You want to know which of 12 crystals that contain cadmium comes to a mean nearest-neighbour distance of 3.032 Å, give or take 0.040 Å. I work through them one at a time with MACE-MPA-0 in MACE.

Each candidate's mean atomic mass, already known beforehand, is in the table below.

```
candidate            mean atomic mass (u)
MgCd3Se2S2 (P3m1)                      73
ZnCd2SnO4 (Pmm2)                       59
CdPbTe2 (I4/mcm)                      144
MgSc2V2Cd (Cmmm)                       55
HfCdB2O6 (R-3)                         41
MgCd2S3 (Immm)                         58
Zn2Cd2Te2SeS (Pmm2)                    90
Zn5Cd3S8 (Cm)                          58
Cd2GeSnO6 (R3)                         51
La2CdSi (Amm2)                        105
CdSnP2 (R3m)                           73
CdAu2GeTe4 (Amm2)                     136
```

Among crystals that contain cadmium, a higher mean atomic mass mostly goes with a larger mean nearest-neighbour distance, according to earlier results. That guides which candidate I try.

The first candidate is HfCdB2O6, with a mean nearest-neighbour distance of 1.555 Å. Since the result lies below the target, I pick CdPbTe2, whose mean atomic mass is higher at 144 u. It gives 3.046 Å. That is within the tolerance, so this is the crystal the search was for.